## A beginner's guide to choosing among crystals of space group Pnma by volume per atom

We want to find, among 10 crystals of space group Pnma, a crystal with a volume per atom of 12.62 Å³, allowing 0.40 Å³ either way. The volume per atom is calculated for one candidate after another with PBE in VASP. Here is the mean atomic mass of each candidate, known before the search begins.

```json
[
  {"candidate": "ZrSi", "mean atomic mass (u)": 59.65},
  {"candidate": "RhSi", "mean atomic mass (u)": 65.50},
  {"candidate": "Sc2HfCoGe3", "mean atomic mass (u)": 77.89},
  {"candidate": "CaF2", "mean atomic mass (u)": 26.02},
  {"candidate": "FeRhSi", "mean atomic mass (u)": 62.28},
  {"candidate": "Ga2CoPd4", "mean atomic mass (u)": 89.15},
  {"candidate": "Pr3CoGe2", "mean atomic mass (u)": 104.49},
  {"candidate": "Al2SiO5", "mean atomic mass (u)": 20.26},
  {"candidate": "ScNiGe", "mean atomic mass (u)": 58.76},
  {"candidate": "Tb3Cr3Ag", "mean atomic mass (u)": 105.81}
]
```

Earlier results tell us something helpful about crystals of space group Pnma: those with a higher mean atomic mass mostly have a larger volume per atom. We let this guide the search.

1. To begin, we take Sc2HfCoGe3, which gives 17.42 Å³.
2. We are above the target, so we go to ScNiGe, whose mean atomic mass of 58.76 u is lower. This gives 15.66 Å³.
3. From a linear estimate through the last two points, the target lay near a mean atomic mass of 25.72 u. The nearest candidate left was CaF2, with 26.02 u. Its result was 12.93 Å³.

This lies within the tolerance, so the search ends with this crystal.